**Locating the biaxial strain in the (0001) plane at which Ge3C (P3m1) attains a given volume per atom**

We seek the biaxial strain in the (0001) plane at which the volume per atom of Ge3C (P3m1) equals 18.33 Å³ to within 0.04 Å³. The calculations use GFN1-xTB as implemented in tblite. Runs are limited to -1.6, -0.8, 0, +0.8 and +1.6 %, and no intermediate settings are available.

We begin at 0 %, which gives 18.56 Å³.

So far the value is too high. It is known that stretching a crystal usually gives it more volume. The search therefore moves to -0.8 %, which gives 18.34 Å³.

With this, the target of 18.33 Å³ is met within the tolerance, and the search stops here.